Among 12 crystals of three elements, one is sought whose minimum direct gap equals 1.0 eV to within 0.1 eV. Candidates are calculated in turn with r2SCAN+rVV10, using VASP. These calculations start from structures that had been relaxed with LDA. Each candidate is listed below with its mean atomic mass, a quantity already known:

```
candidate,mean atomic mass (u)
NbAlO4 (P-4m2),30.6
GaAlAs2 (R3m),61.6
Al2CdTe4 (I-4),96.7
Ga3AlAs4 (Cm),67.0
MgPbS2 (R3m),73.9
Si5SnC6 (P3m1),27.6
Pb2SeS (P4/mmm),131.4
Ge3SnO8 (C2/m),38.7
In4AsP3 (Amm2),78.4
Hg4PbSe5 (Imm2),140.4
RbLiO (P6_3/mmc),36.1
IrPS (Pmn2_1),85.1
```

The choice follows a trend seen in earlier results for crystals of three elements, in which a higher mean atomic mass mostly goes with a smaller minimum direct gap.

Al2CdTe4 is calculated first and gives 2.3 eV. The value lies above the target. The search therefore turns to Hg4PbSe5, whose mean atomic mass of 140.4 u is higher, and obtains 0.9 eV. This crystal therefore meets the requirement, and the search ends.